Required biaxial strain in the (001) plane for a target density in LaAlO3 (cubic perovskite)

We need the biaxial strain in the (001) plane that brings the density of LaAlO3 (cubic perovskite) to 6.677 g/cm³, within 0.010 g/cm³. Runs are made with LDA in the unnamed plane-wave code. We can run at 0, +0.75, +1.5 and +2.25 % and at no other setting.

At 0 %, the first calculation gives 6.799 g/cm³. Current result: too high. From physics, stretching a crystal usually lowers its density. So the search moves to +1.5 %. Result: 6.670 g/cm³.

This is within the tolerance. The search ends after two runs. By interpolation, the setting for exactly 6.677 g/cm³ is about +1.419 %.